### Finding a target surface energy among films with (11-20) faces

The task here is to find, among 8 films with (11-20) faces, a crystal whose surface energy is 1.9 J/m² within 0.1 J/m². Each candidate is calculated in turn with PBEsol in Quantum ESPRESSO 7.5. Earlier calculations provide the mean nearest-neighbour distance of every candidate. These values are collected in the following table.

| candidate | crystal structure | film | mean nearest-neighbour distance (Å) |
|---|---|---|---|
| CrN(11-20) | P6_3/mmc | 5.3 Å | 1.88 |
| MgZnO2(11-20) | R-3m | 7.5 Å | 2.03 |
| Ga5Sb2As2P(11-20) | R3m | 8.2 Å | 2.45 |
| Cd5Te2SeS2(11-20) | R3m | 6.5 Å | 2.59 |
| TiMoN2(11-20) | P-6m2 | 8.5 Å | 2.06 |
| Ba2CaF6(11-20) | P-3m1 | 6.3 Å | 2.42 |
| AgRu(11-20) | R-3m | 8.1 Å | 2.58 |
| Pb5Te2S3(11-20) | R-3m | 4.3 Å | 2.79 |

To guide the choice, we rely on earlier results for films with (11-20) faces: in these, a larger mean nearest-neighbour distance is mostly found together with a lower surface energy.

The first candidate is Ba2CaF6(11-20). Its surface energy is 0.4 J/m².

Too low. Following the rule of thumb, we move to a smaller mean nearest-neighbour distance and calculate MgZnO2(11-20) (2.03 Å), which gives 1.9 J/m².

The result agrees with the target within the tolerance, so the search ends with this crystal.